For KNaCl2 (P4/mmm), the question is which share of Cl replaced by H gives a volume per atom of 23.245 Å³, to within 0.400 Å³. It is answered with PBEsol calculations in VASP. Calculations are restricted to 0, 25, 50, 75 and 100 %, with no values in between.

The search starts at 75 %, which gives 21.845 Å³. The value is too low. With only one run the direction is unknown, so a second run follows at 50 %, giving 23.362 Å³. That is close enough to 23.245 Å³, and the search finishes here.